### Matching a required lattice parameter c of HfTi2NiSi4 (Pm) through the pressure

This search looked for the pressure that gave HfTi2NiSi4 (Pm) a lattice parameter c of 5.996 Å, within 0.040 Å. The lattice parameter c was calculated with PBEsol, using VASP. Runs were possible only at the settings 0, 5, 10, 15 and 20 GPa, so the calculations were limited to these values.

At 0 GPa, the first calculation gave 6.507 Å. At this point the value was too high. From physics, pressure usually shortens the lattice parameters. Following this, 10 GPa was run next and gave 5.972 Å. This met the target of 5.996 Å within the tolerance, so the search was complete.